At what biaxial strain in the (001) plane would the mean nearest-neighbour distance of Ga2InSbAs2 (Imm2) reach 2.523 Å, within 0.001 Å? Calculations with PBEsol in the unnamed plane-wave code were used to find out. Only a fixed set of settings was available for the simulations: -2, -1, 0, +1 and +2 %.

The initial run was made at 0 % and gave 2.516 Å.

The value so far was too low. Since stretching a crystal usually moves its atoms apart, the next run used +1 %, which gave 2.523 Å.

The run at +1 % gave 2.523 Å, close enough to 2.523 Å, and the search ended after two runs.